For MgCdSn2O6 (R3), I searched for the biaxial strain in the (0001) plane that gives a minimum direct gap of 3.52 eV within 0.01 eV, using HSE06@PBE in GPAW 26.7.0. The input structures are PBEsol-relaxed. The setting can only take the values -1, -0.5, 0, +0.5 and +1 %.

At 0 % the result is 3.43 eV. Below the target, and one run cannot tell which way to move. At +0.5 %: 3.38 eV. A straight-line estimate through the last two runs gives about -0.90 %. Running the nearest setting, -1 %, yields 3.52 eV. That is within the tolerance of the target, so the search stops here after three runs.